Using PBEsol in VASP, we looked for the pressure at which the volume per atom of TlBiS2 (R-3m) comes to 24.38 Å³, allowing a deviation of 0.10 Å³. The available runs are restricted to 0, 2, 4 and 6 GPa, and intermediate settings were not computed.

The search began at 2 GPa, where the value is 25.14 Å³. So far the result is too high. Because pressure lowers the volume per atom, the search continued with 6 GPa and obtained 23.63 Å³. The last two runs, joined by a straight line, suggest roughly 4.0 GPa, and the nearest setting we could use, 4 GPa, yields 24.32 Å³. The target is reached at 4 GPa, with a value of 24.32 Å³, after three runs.